**Finding the biaxial strain in the (10-10) plane that sets the in-plane stress of GaAs (wurtzite)**

The task is to find the biaxial strain in the (10-10) plane at which GaAs (wurtzite) has an in-plane stress of -1.48 GPa, within 0.30 GPa. Each trial is a PBEsol+D3 calculation in SIESTA. It should be borne in mind that the computations are limited to -2, -1, +1 and +2 %.

The first run, at +1 %, gives 1.50 GPa.

It is known that more stretching needs more tensile stress. With the present result too high, that points us towards -1 %, and the calculation there gives -1.57 GPa.

This lies within the tolerance, so we are finished after two runs.